The search covers 11 crystals that contain gallium and stops at one whose mean nearest-neighbour distance is 2.5110 Å, within 0.0200 Å. Calculations use PET-MAD-S 1.6+D3(BJ) in UPET 0.3.1, one candidate per run. Already known for every candidate is the mean atomic mass, listed here:

| candidate | structure | mean atomic mass (u) |
|---|---|---|
| LiGaTe2 | I-42d | 83.0 |
| AlGa4As5 | R3m | 68.0 |
| Ga10SbAsP8 | Pm | 57.1 |
| Ga5InSbAs5 | P3m1 | 80.0 |
| CaGa2P2 | P6_3/mmc | 48.3 |
| GaTlS2 | P3m1 | 84.6 |
| Sc2Al3GaN6 | Cm | 27.1 |
| Ga2TeSe | P-3m1 | 86.5 |
| GaIn3TeSe3 | Cm | 97.3 |
| YGaIn2N4 | Cm | 55.5 |
| GaBiTeSe2 | R3m | 112.8 |

Among crystals that contain gallium, a higher mean atomic mass mostly goes with a larger mean nearest-neighbour distance, according to earlier results. This guides the choice of candidates.

1. The first candidate is Ga5InSbAs5, with a mean nearest-neighbour distance of 2.4615 Å.
2. The result is too low, so the next candidate has a higher mean atomic mass: GaTlS2, with 84.6 u. It gives 2.4704 Å.
3. Since the value is below the target, a crystal with a higher mean atomic mass is chosen next. This is Ga2TeSe, at 86.5 u, and it gives 2.4975 Å.

That is within the tolerance, which ends the search with this crystal.